The aim is a crystal among 11 crystals of four elements whose minimum direct gap is 1.1 eV, within 0.1 eV. The minimum direct gap is obtained with r2SCAN+D3(BJ) in the unnamed code for one candidate after another. All calculations use crystal structures relaxed previously with r2SCAN.

Known values of the mean atomic mass for all candidates are given below.

| candidate | mean atomic mass (u) |
|---|---|
| Al2GaInO6 (Cm) | 33.45 |
| Al2Cd3SnO8 (Cm) | 45.56 |
| AlIn3AsP3 (Cm) | 67.41 |
| YSc2In2N5 (C2/m) | 47.85 |
| La3Ge2N3O4 (I-4m2) | 55.67 |
| MgZn2Cd2Te5 (R3m) | 101.79 |
| SiGeSnN4 (P2_1/m) | 39.35 |
| ZrHfTi2O8 (C2/m) | 41.12 |
| LaYAl2O6 (Imm2) | 37.78 |
| Sc2NbSbO8 (Cm) | 36.05 |
| ZnCdSeS (R3m) | 72.21 |

Among crystals of four elements, a higher mean atomic mass has mostly gone with a smaller minimum direct gap in earlier results. The search uses this to pick the next candidate.

First, Al2GaInO6 is calculated: 3.2 eV.

The result exceeds the target. AlIn3AsP3, whose mean atomic mass is higher at 67.41 u, follows and gives 1.4 eV.

A linear estimate from the last two results gives a mean atomic mass of about 73.07 u. Of the remaining candidates, ZnCdSeS (72.21 u) is closest. It yields 1.1 eV.

The crystal matches the target of 1.1 eV. The search ends after three runs.